Calculations at the r2SCAN+D3(BJ) level in the unnamed plane-wave code are used here to find, one by one, which of 12 crystals that contain aluminium has an electronic permittivity of 5.414, within 0.100.

Listed here is band gap for the candidates, as found in earlier calculations.

| candidate | structure | band gap (eV) |
|---|---|---|
| InAlN2 | P-4m2 | 1.579 |
| AlAgSe2 | P3m1 | 1.528 |
| Zn2AlAgSe4 | I-42m | 1.726 |
| ScAlO3 | R3c | 5.275 |
| MgAl2O4 | spinel | 6.290 |
| AlP | wurtzite | 2.290 |
| ScAlGa4N6 | Cm | 2.901 |
| AlCuS2 | I-42d | 2.267 |
| AlGaInN3 | Cc | 2.172 |
| GaAlN2 | P3m1 | 3.464 |
| Al3AsP2 | P3m1 | 1.681 |
| AlP | zinc blende | 1.901 |

For crystals that contain aluminium, earlier results indicate that electronic permittivity mostly falls where band gap is larger. The search uses this to pick candidates.

1. A first calculation on AlP (zinc blende) yields 7.344.
2. Too high. Next is GaAlN2, whose band gap of 3.464 eV is larger, with a result of 4.733.
3. Next, ScAlGa4N6 is chosen, since its band gap of 2.901 eV lies nearest to the 3.056 eV given by a straight line through the last two results. It gives 5.397.

With this result the crystal that was looked for has been found.